A series of HSE06 calculations with the unnamed code was used to identify the share of V replaced by W at which the mean nearest-neighbour distance of VIr (Cmmm) comes to 2.49 Å, within 0.01 Å. Calculations are available only at the following settings: 0, 25, 50, 75 and 100 %.

An initial calculation at 50 % yields 2.54 Å. This lies above the target. A second run at 25 %, needed to determine the direction of change, yields 2.49 Å. With the target of 2.49 Å reproduced within the tolerance, the search is complete.